Which of these 8 crystals of space group I2_12_12_1 that contain phosphorus has a band gap of 0.17 eV, within 0.04 eV? We'll check them one by one, using PBE in GPAW. What we know going in is the mean atomic mass of every candidate:

| candidate | mean atomic mass (u) |
|---|---|
| ZnSiAsP | 49.8 |
| ZnGeAsP | 61.0 |
| MgGeAsP | 50.7 |
| ZnPbAsP | 94.6 |
| ZnSnAsP | 72.5 |
| AlGaAsP | 50.7 |
| AlInAsP | 61.9 |
| GaBSbP | 58.3 |

Earlier results for crystals of space group I2_12_12_1 that contain phosphorus show a pattern. Those with a higher mean atomic mass mostly have a smaller band gap. We use that to pick the next candidate.

1. Let's begin with ZnSiAsP. We get 1.20 eV.
2. Above target. Next is ZnSnAsP, whose mean atomic mass is higher, at 72.5 u. We get 0.18 eV.

That matches 0.17 eV. This is the one. It took two runs.